For Cr2Br3Cl3 (single layer), the lattice parameter a depends on the share of Cl replaced by I. This search finds the share of Cl replaced by I that gives a lattice parameter a of 6.190 Å, within 0.030 Å. The calculations are done with r2SCAN in VASP 6.6.1. Runs are possible only at the following settings: 0, 33.3, 66.7 and 100 %.

The starting setting is 100 %. The calculated value there is 6.713 Å.
The first run used the setting at one end of the range, and its value is too high. Only settings on one side of it remain. The next run uses 33.3 %. It gives 6.414 Å.
The change moved the value toward the target without reaching it. The next run continues in the same direction, at 0 %. It gives 6.205 Å.
This meets the tolerance. The workflow ends the search.